Target: a lattice parameter a of 7.893 Å for BaLiLaTeO6 (F-43m), with a tolerance of 0.020 Å. We vary the pressure and calculate each case with PBE in VASP 6.6.1. The settings we can actually compute are 0, 4, 8 and 16 GPa, and no others.

The first run, at 0 GPa, gives 8.066 Å. We are too high at the moment. We know that pressure usually shortens the lattice parameters. That points to 8 GPa, which gives 7.893 Å. The result matches 7.893 Å within the tolerance, which ends the search after two runs.